**Crystals that contain sulfur: selection by formation energy**

Among 10 crystals that contain sulfur, one with a formation energy of -0.5222 eV/atom (tolerance 0.0400 eV/atom) is sought. Candidates are calculated one by one using PET-OMat-S+D3(BJ) in UPET 0.3.1. The volume per atom of each candidate is known from earlier calculations and is listed below.

| candidate | volume per atom (Å³) |
|---|---|
| Mg3Zn3Te5S (P3m1) | 28.7 |
| ZnS (R3m) | 19.5 |
| Hg4Te2SeS (Pm) | 31.4 |
| Al5CuS8 (F-43m) | 17.3 |
| Cd2TeS (I-42d) | 29.6 |
| Zr2HfSnS8 (Cm) | 22.1 |
| ZrHfS4 (P2_1/m) | 21.7 |
| MnS2 (P-1) | 15.6 |
| Ga4Te3S (P3m1) | 27.8 |
| InBi3S6 (R-3m) | 24.6 |

For crystals that contain sulfur, earlier results link a larger volume per atom to a mostly higher formation energy. The next candidate is chosen on that basis.

1. First candidate: Hg4Te2SeS. Calculated formation energy: -0.1061 eV/atom.
2. Too high. Moving to a smaller volume per atom, Mg3Zn3Te5S (28.7 Å³) is calculated and yields -0.6811 eV/atom.
3. Linear estimate from the last two points: volume per atom about 29.4 Å³. The closest remaining candidate is Cd2TeS, at 29.6 Å³, which yields -0.5039 eV/atom.

This is the crystal that was looked for, and the search ends.